Screening crystals that contain iron for a chosen value of the volume per atom

Calculations with PBE+U in VASP are used, one candidate at a time, to find which of 11 crystals that contain iron has a volume per atom of 18.7 Å³ to within 0.3 Å³.

The mean atomic mass is already known for every candidate and is listed below.

| candidate | mean atomic mass (u) |
|---|---|
| Cs2MnFeF6 (R3m) | 49.06 |
| VFeNiO4 (Cc) | 32.78 |
| K2FeAg3O4 (Ibam) | 52.16 |
| Fe6Pb4O13 (Fmm2) | 59.65 |
| BaNaFeF6 (P-31c) | 36.68 |
| Zn3FeGe2O8 (P2_1/c) | 37.52 |
| NaFe2Ge3O9 (P-1) | 33.10 |
| Gd3MnFeC6 (P6_3/m) | 59.51 |
| Cr5AlFe6O16 (Cm) | 31.36 |
| Rb3FeSi2O7 (C2/c) | 36.95 |
| Mn2FeWO6 (R3) | 44.56 |

For crystals that contain iron, earlier results indicate that a higher mean atomic mass usually comes with a larger volume per atom. The search uses this as a guide.

First, Rb3FeSi2O7 is calculated, giving a volume per atom of 18.2 Å³.

Next comes Zn3FeGe2O8, chosen for its higher mean atomic mass of 37.52 u because the last result was too low, and it yields 11.7 Å³.

The result for Zn3FeGe2O8 moved away from the target, against the rule of thumb, so mean atomic mass is not all that counts. The search continues. To bring the value up, the next candidate is Fe6Pb4O13, whose mean atomic mass is higher at 59.65 u. The result is 18.7 Å³.

The tolerance is satisfied, which identifies this crystal as the one the search was looking for.